Among 11 crystals of space group P-6m2, one is to be found whose density equals 12.853 g/cm³ within a tolerance of 0.400 g/cm³. The candidates are calculated one after another, with PET-OMat-S in UPET. Values of mean atomic mass, already available for all candidates, are listed here.

```
candidate,mean atomic mass (u)
Ag2SnPbO4,75.71
NbRuN2,55.50
KMoAsCl2,56.17
NbW2C3,82.77
Co2NiIr,92.19
Zr2NCl,57.98
Ir3Ru3W2,155.94
AlInCu2Pt2,109.84
Co3Cu,60.09
Sc2V,46.95
Pd2Pt2SiGe,117.29
```

For crystals of space group P-6m2, earlier results indicate that the density is mostly higher where the mean atomic mass is higher. This trend is used in choosing the next candidate.

The first candidate is KMoAsCl2, and its density is found to be 3.412 g/cm³. A value below the target calls for a crystal with a higher mean atomic mass. The choice falls on Pd2Pt2SiGe (117.29 u), which yields 12.995 g/cm³. Since the target of 12.853 g/cm³ is met within the tolerance, this crystal is taken as the answer.